# Finding the pressure at which K2Te (antifluorite) reaches a target mean nearest-neighbour distance

Calculations with PET-OMAD-S in UPET 0.3.1 were used to determine the pressure at which K2Te (antifluorite) attains a mean nearest-neighbour distance of 3.43 Å, within 0.01 Å. Only the settings 0, 1, 2, 3 and 4 GPa are accessible in the present set of runs.

Our initial setting of 0 GPa gives 3.50 Å. At this stage the result was too high. It is known that pressure usually brings the atoms closer together, so 1 GPa was chosen next, giving 3.43 Å. The result agrees with the target of 3.43 Å within the tolerance, so the search stopped here.